The aim here is to find the biaxial strain in the (0001) plane at which the minimum direct gap of BP (wurtzite) reaches 2.736 eV, within 0.009 eV. Calculations with PBE in VASP 6.6.1 provide the answer. Runs are available at -1, 0, +1 and +2 % and at no other settings.

At -1 %, the opening run comes out at 2.797 eV.

The search began at the edge of the range, where the result turned out too high. That narrowed the options to settings on one side only, and the following run, with 0 %, gives 2.735 eV.

This is within the tolerance of the target value, so no further runs are needed.